## Finding the strain along [100] under uniaxial stress that gives W2Mo (Fmmm) a chosen volume per atom

At which strain along [100] under uniaxial stress does the volume per atom of W2Mo (Fmmm) come to 15.875 Å³, within 0.020 Å³? The following runs with PBE in CP2K 2026.2 settle this. Runs are limited to -3, -1.5, 0, +1.5 and +3 %, and no other setting can be chosen.

We start at −3 % and obtain 15.769 Å³.

The current value is too low. Since stretching a crystal usually gives it more volume, the next setting has to lie on the side that corrects this, which is −1.5 %. It gives 15.876 Å³.

That is close enough to 15.875 Å³ to fall within the tolerance, and the search stops after two runs.